Finding the share of Sc replaced by Al at which ScIr (CsCl type) reaches a target bulk modulus

The bulk modulus of ScIr (CsCl type) depends on the share of Sc replaced by Al. Using PBEsol in VASP 6.6.1, we search for the setting that brings it to 219.25 GPa, within 3.00 GPa. Runs are available at 0, 25, 50, 75 and 100 % and at no other settings.

A first calculation is made at 0 %. The result is 184.03 GPa. An extreme setting was tried first. Its result falls short of the target, which leaves settings on one side only. Next: 25 %, with 198.35 GPa. From the last two runs, a linear estimate gives about 61 %. The next run is made at 50 %, the setting closest to it, with the result 212.27 GPa. The direction is correct, yet the step was too small. We proceed to 75 % and obtain 229.49 GPa. Since 50 % and 75 % are neighbouring settings whose results bracket the target of 219.25 GPa, and neither result is within the tolerance, no available setting satisfies the condition. The nearest result is 212.27 GPa, obtained with 50 %. By linear interpolation the target corresponds to about 60 %.